We are given 14 crystals of space group Cmmm. We look for one whose Young's modulus equals 159.90 GPa to within 9.00 GPa. Each candidate is calculated separately with SevenNet-0 in SevenNet.

Before starting, we collect the formation energy of each candidate. These results come from earlier calculations and appear in the table below.

\begin{tabular}{lr}
\hline
candidate & formation energy (eV/atom) \\
\hline
Sn3PbO8 & -1.46 \\
KLiTa2O6 & -2.65 \\
TaNbO4 & -2.56 \\
Zr3HfN4 & -1.73 \\
Fe2PdPt & -0.17 \\
NbSeO & -1.53 \\
ThYNi4B4C2 & -0.54 \\
TiIr3O8 & -1.32 \\
TiGe2SnO8 & -1.98 \\
PtRhO4 & -0.62 \\
MgNb2O6 & -2.60 \\
Co3IrSi8 & -0.46 \\
NbW3 & -0.08 \\
CdSn2Pb3Te6 & -0.37 \\
\hline
\end{tabular}

We can use a trend found in earlier results for crystals of space group Cmmm. In these crystals, the Young's modulus is mostly lower where the formation energy is higher. That guides our choice.

We start with Sn3PbO8. The calculation gives 170.87 GPa. We are above the target. We therefore move to a higher formation energy. The candidate TiIr3O8 has -1.32 eV/atom and gives 183.87 GPa. This is unexpected. The result for TiIr3O8 is further from the target, although its formation energy pointed the other way. Other factors besides the formation energy must matter. We carry on. We are above the target. We therefore move to a higher formation energy. The candidate PtRhO4 has -0.62 eV/atom and gives 179.93 GPa. This is too high. So we choose a crystal with a higher formation energy: CdSn2Pb3Te6, with -0.37 eV/atom. It gives 46.70 GPa. We draw a straight line through the last two results. It reaches the target near a formation energy of -0.58 eV/atom. The closest candidate left is ThYNi4B4C2 (-0.54 eV/atom), which gives 153.34 GPa. This lies within the tolerance. The search therefore stops at this crystal.